The task is to identify, among 13 crystals that contain zinc, a crystal whose elastic constant C11 equals 80.63 GPa within 5.00 GPa. Calculations are performed with PET-OMat-S in UPET for one candidate at a time. Values of the volume per atom from earlier calculations are available for all candidates and are listed below.

\begin{tabular}{lr}
\hline
candidate & volume per atom (Å³) \\
\hline
ZnHgSeS (P4/mmm) & 20.8 \\
MgZnIN (R3m) & 17.5 \\
MgZn2Pd (Heusler) & 15.4 \\
ZnO (wurtzite) & 12.4 \\
ZnBe3Se4 (P-43m) & 18.9 \\
ZnPbS2 (P4/mmm) & 22.5 \\
Zn2NiHg (P4/mmm) & 15.9 \\
ZnSnN2 (P-4m2) & 13.9 \\
Hf4Zn3 (P6/mmm) & 18.4 \\
MgZn2Hg2Te5 (I-4m2) & 33.4 \\
ZnPb3Se3S (R3m) & 32.8 \\
ZnAlSbSe (R3m) & 27.1 \\
Zn4Te2SeS (P3m1) & 25.7 \\
\hline
\end{tabular}

Earlier results for crystals that contain zinc show that those with a larger volume per atom mostly have a lower elastic constant C11, and this guides the choice of the next candidate.

The calculation for MgZn2Hg2Te5, the first candidate, yields 60.70 GPa.

Because the last result is too low, we move to ZnPb3Se3S, whose volume per atom of 32.8 Å³ is smaller. The calculation yields 35.96 GPa.

With ZnPb3Se3S the value moved in the wrong direction, so the volume per atom alone does not decide the result. Nevertheless, the search is continued. Since the result lies below the target, we turn to a crystal with a smaller volume per atom, namely ZnAlSbSe at 27.1 Å³. It gives 84.16 GPa.

The calculation for ZnAlSbSe gives 84.16 GPa, which is within the tolerance, so the search is complete after three runs.